The task is to find the strain along [010] under uniaxial stress at which ZrTiTe4 (P2/m) has a transverse strain of -0.32 %, within 0.06 %. Calculations with rev-vdW-DF2, run in VASP, provide the answer. The available runs cover -2.4, -1.2, +1.2 and +2.4 % and nothing in between.

We start at -2.4 % and obtain 0.56 %.

So far the result is too high, and a crystal that is stretched in one direction usually shrinks across it. That points the search toward -1.2 %, where the value becomes 0.29 %.

A linear estimate based on the last two runs lands at about +1.5 %, so the next run uses +1.2 %, the nearest available setting. It gives -0.29 %.

This lies close enough to the target to end the search.